Biaxial strain in the (001) plane as a route to a target minimum direct gap in HfO2 (Pnma)

At which biaxial strain in the (001) plane does the minimum direct gap of HfO2 (Pnma) reach 3.29 eV, within 0.01 eV? Calculations with LDA in SIESTA answer this. Runs could be performed at -2.4, -1.2, 0, +1.2 and +2.4 % and at no other settings.

A first calculation at -2.4 % gives 3.10 eV. With the first run placed at the extreme end of the range and its result too low, the search could only move in one direction. 0 % was therefore tried next, giving 3.18 eV.

A straight line through the last two runs reaches the target at about +3.3 %. The nearest available setting is +2.4 %, which gives 3.29 eV. Since this is within the tolerance of the target value, the search was complete after three runs.